Using PBE in GPAW, we searched for the pressure at which the band gap of Li2WSnO6 (P4/m) came to 2.19 eV, within 0.02 eV. All crystals had first been relaxed with PBEsol, and these structures were then used for the calculations. Runs were possible only at the settings 0, 2.5, 5 and 10 GPa, so the calculations were limited to these values.

A first run was made at 0 GPa. It gave 2.08 eV. With the first result too low at the outermost setting, only one direction was left to search. I then ran 5 GPa, and it gave 2.28 eV. The last two runs, joined by a straight line, pointed to about 2.8 GPa. Since the nearest available setting was 2.5 GPa, the run was made there. It gave 2.18 eV. This met the target of 2.19 eV within the tolerance, so the search was complete.

All the runs described above are listed in the table below, in the order in which they were carried out.

| pressure (GPa) | band gap (eV) |
|---|---|
| 0 | 2.08 |
| 5 | 2.28 |
| 2.5 | 2.18 |